At what share of O replaced by S does BeO (P4_2/mnm) reach a lattice parameter a of 4.64 Å, within 0.06 Å? I addressed this with a series of PBEsol calculations in VASP. Calculations can be carried out only at the following settings: 0, 25, 87.5 and 100 %.

The first run, at 100 %, gave 5.87 Å.

Starting from an extreme setting gave a value that was too high. With every remaining setting on one side, 25 % was tried next, and the result was 4.99 Å.

I continued in the same direction to 0 %, as the last step had not gone far enough. This yielded 4.61 Å.

The result agrees with the target within the tolerance, and the search was complete after three runs.

The table below lists all the runs described above in the order in which I carried them out.

<table>
<tr><th>share replaced (%)</th><th>a (Å)</th></tr>
<tr><td>100</td><td>5.87</td></tr>
<tr><td>25</td><td>4.99</td></tr>
<tr><td>0</td><td>4.61</td></tr>
</table>